Effect of biaxial strain in the (001) plane on the minimum direct gap of WSnO5 (Cm)

The question is at which biaxial strain in the (001) plane the minimum direct gap of WSnO5 (Cm) reaches 2.17 eV, within 0.01 eV. We answer it with PBEsol calculations in the unnamed plane-wave code. Keep in mind that the calculations are available at -0.75, 0, +0.75 and +1.5 % and at no other settings.

The first run, at 0 %, gives 2.13 eV. This falls short of the target, but the direction of change is not yet known. A run at -0.75 % gives 2.11 eV. Drawing a straight line through the last two results, the target falls at about +1.50 %. The nearest setting we can use is +1.5 %. It gives 2.22 eV. A straight line through the last two runs reaches the target at about +0.48 %. The nearest available setting is +0.75 %, which gives 2.17 eV. This falls inside the tolerance, so no further runs are needed. In total the search took four runs.